This section determines, by r2SCAN calculations in VASP, the biaxial strain in the (111) plane for which the volume per atom of Si (diamond) is 21.073 Å³, within 0.080 Å³. No settings other than 0, +1.5, +3 and +4.5 % are accessible to calculation.

The search begins at 0 %, where the result is 20.120 Å³. At this stage the result was too low. It is known that stretching a crystal usually gives it more volume. Accordingly, the search moved to +3 %, where the calculated value was 21.107 Å³.

As this is within the tolerance of the target value, no further runs were made. The search required two runs. By interpolation between the calculated points, the setting for exactly 21.073 Å³ is about +2.90 %.